Question: at which biaxial strain in the (001) plane does ScGa2Mo (Pmm2) reach a mean nearest-neighbour distance of 2.809 Å, to within 0.002 Å? The answer comes from PBE calculations run in VASP. We only have calculations at -1, 0, +1 and +2 %, so those are the settings to choose from.

The search begins at 0 %, with a result of 2.798 Å.

The value so far is too low. Since stretching a crystal usually moves its atoms apart, the next setting to try is +2 %, which gives 2.822 Å.

A linear estimate from the last two runs points to about +0.9 %. We use +1 %, the closest setting available, and get 2.809 Å.

That counts as a match for the target, and the search ends here after three runs.